**Finding the biaxial strain in the (001) plane that gave NiPdGe2 (Pmc2_1) a set density**

Goal: a density of 9.000 g/cm³ (within 0.010 g/cm³) for NiPdGe2 (Pmc2_1), to be reached by adjusting the biaxial strain in the (001) plane. All runs used PBEsol in GPAW. Runs were possible only at -4.5, -3, -1.5 and 0 %.

A first calculation at 0 % gave 8.902 g/cm³.

Result too low. Because stretching a crystal usually lowers its density, the search moved to −1.5 %, which returned 9.003 g/cm³.

This result was close enough to the target of 9.000 g/cm³, within the tolerance, and the search was finished.